Which of 8 crystals that contain tantalum has a formation energy of -2.561 eV/atom, within 0.100 eV/atom? Candidates were calculated one at a time with PBE in CP2K.

Values of the mean nearest-neighbour distance from earlier calculations are given below for all candidates.

| candidate | structure | mean nearest-neighbour distance (Å) |
|---|---|---|
| Ta2WN3 | P-62m | 2.0576 |
| TaVO5 | Pmn2_1 | 1.7865 |
| Ta3Al3Ru2 | Pmm2 | 2.6700 |
| Ta2NbCN2 | P-6m2 | 2.2372 |
| TaMoSnC | Pmm2 | 2.2205 |
| Ta2V2SiC3 | R3m | 2.1855 |
| Ta4Al3Ru | Im-3m | 2.7741 |
| Ca2TiTaO6 | P4/mmm | 2.1088 |

The choice was guided by earlier results for crystals that contain tantalum, in which a larger mean nearest-neighbour distance mostly went with a higher formation energy.

The search began with TaMoSnC, which gave 0.863 eV/atom.

Since the value exceeded the target, TaVO5, with its smaller mean nearest-neighbour distance of 1.7865 Å, was taken next, giving -2.574 eV/atom.

That result was within the tolerance, and the search among the crystals ended with this one.